**Strain along [100] under uniaxial stress needed to reach a target transverse strain for Y2TaNbO8 (C2)**

For Y2TaNbO8 (C2), runs with PBEsol in VASP search for the strain along [100] under uniaxial stress that brings the transverse strain to −0.860 %, within 0.080 %. Sampling is restricted to -2.4, -1.2, +1.2 and +2.4 %, with nothing in between.

Starting at +1.2 % yields −0.392 %. It is known that a crystal that is stretched in one direction usually shrinks across it. With the current value too high, that points to +2.4 %, and the run there gives −0.809 %. The target of −0.860 % is met within the tolerance, and the search is complete after two runs.